The question was which of 8 crystals of space group Im-3m that contain fluorine had a lattice parameter a of 8.54 Å, within 0.02 Å. The lattice parameter a was calculated for one candidate at a time with PBE+U in VASP.

Each candidate's mean atomic mass had been known before the search and is given here.

| candidate | mean atomic mass (u) |
|---|---|
| Na4NiCu3F12 | 28.5 |
| Mn3BiF12 | 37.6 |
| K4MgNi3F12 | 29.2 |
| K4Mn3ZnF12 | 30.7 |
| Na4Mn3ZnF12 | 27.5 |
| Cs4MnCu3F12 | 50.3 |
| Cs4Co3NiF12 | 49.8 |
| Rb4Mn3ZnF12 | 40.0 |

The choice of candidates followed earlier results for crystals of space group Im-3m that contain fluorine, in which a higher mean atomic mass mostly came with a larger lattice parameter a.

First, Mn3BiF12 was taken, giving a lattice parameter a of 8.16 Å. To raise the value, Cs4MnCu3F12 was calculated next, its mean atomic mass being 50.3 u and thus higher. The result was 8.58 Å. From the last two results, a straight line gave a mean atomic mass of about 49.1 u for the target. Cs4Co3NiF12, at 49.8 u, was the nearest remaining crystal and gave 8.54 Å. As this crystal met the target of 8.54 Å, it was taken as the result of the search.